Finding the biaxial strain in the (001) plane that gives HfSiO4 (Cmmm) the wanted maximum zone-centre phonon frequency without LO shift

At which biaxial strain in the (001) plane does the maximum zone-centre phonon frequency without LO shift of HfSiO4 (Cmmm) come to 888.00 cm⁻¹, within 4.00 cm⁻¹? Calculations with PBE in VASP answer this. Only the settings -3, -2, -1 and 0 % can be used for the calculations.

The first run, at 0 %, gives 831.67 cm⁻¹. The starting setting sat at the edge of what is available, and the value it produced is too low. That leaves only settings on one side. Running -1 % next gives 852.47 cm⁻¹. A straight line through the last two runs reaches the target at about -2.7 %. The nearest available setting is -3 %, which gives 896.55 cm⁻¹. The results at -3 % and -1 % bracket the target. A run at -2 %, between them, gives 874.28 cm⁻¹. No available setting meets the tolerance. The target of 888.00 cm⁻¹ lies between the results for the neighbouring settings -3 % and -2 %, but neither result is close enough. The nearer one is -3 %, at 896.55 cm⁻¹. A straight line between the two results reaches 888.00 cm⁻¹ at about -2.6 %.